**Formation energy across a set of crystals that contain indium**

Which of 13 crystals that contain indium has a formation energy of -0.473 eV/atom, within 0.040 eV/atom? The formation energy is calculated with PET-MAD-S 1.6 in UPET, one candidate at a time. The mean atomic mass of each candidate is already known and is listed below.

```
candidate          mean atomic mass (u)
InCu3Ag2Sn2 (Pm)                     95
AlIn2SbP2 (I-4m2)                    73
AlInAsP (P-4m2)                      62
AlIn3As2N2 (R3m)                     69
YScIn2N4 (R-3m)                      52
In6BiSb (P-6m2)                     127
Mg4Al3In (R-3m)                      37
InCuSe2 (P3m1)                       84
In5Sn (R32)                         115
GaInBiP (P3m1)                      106
Y2In3N5 (Immm)                       59
GaInF6 (R-3)                         37
AlGaIn2N4 (Pmm2)                     48
```

Since earlier results for crystals that contain indium mostly pair a higher mean atomic mass with a higher formation energy, the candidates are chosen accordingly. For the first candidate, GaInBiP, the formation energy comes out as -0.041 eV/atom. The result exceeds the target. The next candidate therefore has a lower mean atomic mass: InCu3Ag2Sn2 (95 u), which gives 0.101 eV/atom. Contrary to the rule of thumb, InCu3Ag2Sn2 lies further from the target. The mean atomic mass alone does not decide the result, and the search goes on. Being above the target, this calls for a lower mean atomic mass. AlIn2SbP2, at 73 u, gives -0.366 eV/atom. A straight line through the last two results puts the target at a mean atomic mass of about 68 u. Of the remaining candidates, AlIn3As2N2 comes nearest (69 u) and gives -0.130 eV/atom. AlIn3As2N2 does not follow the expected trend: its result moved away from the target. Other factors besides the mean atomic mass matter, and further candidates are calculated. Being above the target, this calls for a lower mean atomic mass. Y2In3N5, at 59 u, gives -0.764 eV/atom. Joining the last two results by a straight line gives about 64 u as the mean atomic mass for the target. AlInAsP, with 62 u, is nearest among those left and gives -0.504 eV/atom. This crystal satisfies the tolerance and is the one looked for, and the search concludes after six runs.